Using r2SCAN in the unnamed plane-wave code, the share of Ti replaced by Zr was adjusted from run to run to bring the mean nearest-neighbour distance of HfTi3Si3Ge (Pm) to 2.5438 Å, within 0.0070 Å. The available settings are limited to 0, 33.3, 66.7 and 100 %.

The first run, at 33.3 %, gives 2.5599 Å. The value is above the target. With only one point the direction is unclear, so 0 % is tried next, giving 2.5239 Å. The settings 0 % and 33.3 % are adjacent, and their results bracket 2.5438 Å. Neither is close enough, so no setting is accepted. The nearest result is 2.5599 Å, from 33.3 %, and a straight line between the two points crosses the target at about 18 %.